**Locating a chosen work function within films with (010) faces that contain germanium**

To find which of 12 films with (010) faces that contain germanium has a work function of 4.75 eV within 0.04 eV, I calculated the candidates one by one with PBE in VASP. From earlier calculations, I have the following values of mean nearest-neighbour distance for the candidates.

| candidate | crystal structure | film | mean nearest-neighbour distance (Å) |
|---|---|---|---|
| Pd2SiGe(010) | Pmc2_1 | 6.3 Å | 2.439 |
| CoNiGe2(010) | Pmc2_1 | 17.9 Å | 2.336 |
| Ti5Si8Ge2(010) | – | 10 Å, Ge at the surface | 2.534 |
| VW2Si4Ge2(010) | Fmmm | 15.9 Å | 2.584 |
| TiMoGe2(010) | P-6m2 | 4.5 Å | 2.560 |
| W2Si3Ge(010) | Amm2 | 4.6 Å | 2.571 |
| Ni2SiGe(010) | P2_1/m | 5.1 Å | 2.281 |
| NiPtSiGe(010) | P2_1/m | 7.2 Å | 2.332 |
| CoNiSiGe(010) | P2_1/m | 6.5 Å | 2.251 |
| NiPdSiGe(010) | Pmn2_1 | 11.4 Å | 2.384 |
| ZrTiGe2(010) | Amm2 | 7.7 Å | 2.697 |
| Ni3PdSiGe(010) | P2_1/m | 3.8 Å | 2.326 |

In earlier results for films with (010) faces that contain germanium, the ones whose mean nearest-neighbour distance is larger mostly have a work function that is smaller. This trend, which I apply only within films with (010) faces that contain germanium, guided the choice. For the first candidate, W2Si3Ge(010), the calculation gives 4.62 eV. To raise the result, I turned to Ti5Si8Ge2(010), which has a smaller mean nearest-neighbour distance of 2.534 Å. Its result is 4.57 eV. The result for Ti5Si8Ge2(010) moved away from the target, contrary to the rule of thumb, so the mean nearest-neighbour distance is clearly not the only factor. I continued the search from here. Since the result falls short of the target, the next candidate has a smaller mean nearest-neighbour distance. I took NiPdSiGe(010) (2.384 Å) and obtained 4.70 eV. Linearly, the last two results suggest a mean nearest-neighbour distance of roughly 2.326 Å. The nearest remaining candidate, Ni3PdSiGe(010) (2.326 Å), gives 4.73 eV. This crystal is therefore the one I was looking for.